Target: an effective electron mass of 0.172 mₑ, within 0.040 mₑ, for one of 16 crystals of two elements. Calculations are done one at a time with PBE in the unnamed plane-wave code. Known minimum direct gap values for the candidates, from earlier calculations:

| candidate | structure | minimum direct gap (eV) |
|---|---|---|
| Sc2O3 | Ia-3 | 3.9 |
| SnO2 | rutile | 0.7 |
| CdTe | wurtzite | 0.6 |
| SiGe | R3m | 0.7 |
| TiO2 | P3_221 | 3.4 |
| LiC | Immm | 3.6 |
| TiO2 | P3_121 | 3.4 |
| CdS | P6_3mc | 1.1 |
| La2O3 | Ia-3 | 3.7 |
| GeC | R-3m | 1.6 |
| Si9Ge5 | R3m | 0.8 |
| B6As | R-3m | 2.6 |
| RbCl | rock salt | 4.8 |
| RbBr | rock salt | 4.2 |
| ZrO2 | P4_2/nmc | 4.1 |
| LaF3 | Fm-3m | 4.9 |

Among crystals of two elements, a larger minimum direct gap mostly goes with a larger effective electron mass, according to earlier results. The choice follows this. Run 1 is GeC. Result: 0.314 mₑ. To bring the value down, Si9Ge5 is chosen (minimum direct gap 0.8 eV, smaller). Result: 0.270 mₑ. The result is above target. Next comes SnO2, whose minimum direct gap is smaller at 0.7 eV, and it gives 0.165 mₑ. Close enough to 0.172 mₑ, so this crystal is the answer. Stopped after three runs.